The density of CdSe (wurtzite) depends on the strain along [0001] under uniaxial stress. Which strain along [0001] under uniaxial stress gives 5.678 g/cm³, within 0.005 g/cm³? Stillinger-Weber calculations in LAMMPS are used to find out. Runs are available only at 0, +1, +2 and +3 %.

Run 1 at 0 % gives 5.740 g/cm³. Current value: too high. It is known that stretching a crystal usually lowers its density. That points to +1 %, which gives 5.709 g/cm³. A straight line through the two latest runs meets the target at about +2.0 %. At +2 %, the nearest setting, the run gives 5.677 g/cm³. This is within the tolerance. The search ends.